This section searches 8 crystals that contain cadmium for a bulk modulus of 22.76 GPa, with a tolerance of 3.00 GPa. Each candidate is calculated in turn with r2SCAN+D3(BJ)-ATM using the unnamed code.

The table below lists the mean nearest-neighbour distance of every candidate, taken from earlier calculations.

```
candidate,mean nearest-neighbour distance (Å)
ZnCdSe2 (R3m),2.4940
Mg3Zn2CdSe3S3 (P31m),2.4143
MgCdSeS (P3m1),2.5220
Mg2Zn3CdO6 (P31m),1.9740
Mg3ZnCd2Se3S3 (P31m),2.4474
MgZn3Cd2O6 (P31m),1.9873
CdCl2 (R-3m),2.6410
ZnCdSe2 (P-4m2),2.5046
```

Within crystals that contain cadmium, earlier results link a larger mean nearest-neighbour distance to a smaller value of bulk modulus in most cases. The candidates are chosen accordingly.

1. The first candidate is Mg3Zn2CdSe3S3, with a bulk modulus of 61.44 GPa.
2. Too high a value calls for a larger mean nearest-neighbour distance, so CdCl2 (2.6410 Å) follows. It gives 21.43 GPa.

This crystal fulfils the condition, which concludes the search.